# Screening crystals that contain gallium by band gap

Which of 9 crystals that contain gallium has a band gap of 1.883 eV, within 0.080 eV? The band gap is calculated with r2SCAN+D3(BJ) in GPAW, one candidate at a time. The crystal structures were relaxed beforehand with PBEsol.

For guidance, the mean atomic mass of each candidate is given here.

| candidate | structure | mean atomic mass (u) |
|---|---|---|
| AlGa2AsP2 | P3m1 | 51 |
| GaCuSn | I4mm | 84 |
| MgAl2Ga2CdO8 | Imm2 | 33 |
| Ga4SbAs3 | P-43m | 78 |
| AlGaAuP3 | P3m1 | 64 |
| AlGa5PN5 | P3m1 | 40 |
| AlGa3InAs5 | C2 | 73 |
| GaInP2 | P-4m2 | 62 |
| AlGa2P3 | I-4m2 | 43 |

In earlier results for crystals that contain gallium, those with a higher mean atomic mass mostly have a smaller band gap. The choice of candidate follows this trend. The first run, on Ga4SbAs3, yields 0.490 eV. The value falls short of the target, which points to a lower mean atomic mass. AlGa2AsP2, with 51 u, gives 1.818 eV. This is the crystal the search was looking for.